At which pressure does the lattice parameter a of GeO2 (rutile) reach 4.3187 Å, within 0.0050 Å? Calculations with PBEsol in VASP answer this. Calculations can be done for 0, 4, 8 and 16 GPa and for no other setting.

A run at 4 GPa comes first. It gives 4.3946 Å. So far the result is too high. Since pressure usually shortens the lattice parameters, the next run uses 8 GPa. The result is 4.3668 Å. A straight line through the two latest points suggests 14.9 GPa. Running at 16 GPa, as close as the settings allow, gives 4.3180 Å. This is within the tolerance of the target, 4.3187 Å. The search ends here, after three runs.

The table gives each run in the sequence in which it was done.

```
pressure (GPa),a (Å)
4,4.3946
8,4.3668
16,4.3180
```